This search went through 10 crystals that contain titanium to find one with a density of 4.595 g/cm³, within 0.100 g/cm³, with the density obtained for each candidate in turn from PBEsol calculations in GPAW 26.7.0.

The table below gives the mean atomic mass of every candidate, which was known beforehand.

```
candidate	structure	mean atomic mass (u)
PbTiO3	R3m	61
HfTi2MoSi4	Pm	60
Ti2MnCo	P4/mmm	52
TiGe2SnO6	Fm-3m	41
TiMo3CN3	P3m1	49
TiSiO4	P2	23
Ti2NbAl3	P-3m1	45
TiAlMo	P3m1	57
TiPbSeO2	P4mm	73
BaSrTiPbO6	Cm	58
```

For crystals that contain titanium, earlier results had shown that the mean atomic mass and the density mostly rose together, with a higher mean atomic mass giving a higher density. We relied on this when choosing. The first candidate was TiAlMo, whose density came out at 6.006 g/cm³. The result was above the target, and we moved to a lower mean atomic mass with Ti2NbAl3 (45 u), which gave 4.639 g/cm³. This crystal met the requirement, and no further candidates were checked.